The aim is to locate the strain along [0001] under uniaxial stress for which MgZnO2 (R-3m) has a mean nearest-neighbour distance of 2.126 Å, accurate to 0.001 Å, and SIESTA 5.4.2 calculations at the PBE+D3 level serve this purpose. It should be kept in mind that the available settings are limited to -1.2, 0, +1.2 and +2.4 %.

A calculation at +2.4 % provides the starting value of 2.133 Å.

The result so far was too high, and since stretching a crystal usually moves its atoms apart, the next run used +1.2 %, which gave 2.129 Å.

The last two results, joined by a straight line, point to a setting of about +0.3 %. The nearest one, 0 %, gives 2.124 Å.

The search thus closed without success. Between the adjacent settings 0 % and +1.2 % the result passes through the target of 2.126 Å, yet neither of them lies within the tolerance. The nearer is 0 %, which gives 2.124 Å, and linear interpolation between the two results points to a setting of about +0.5 %.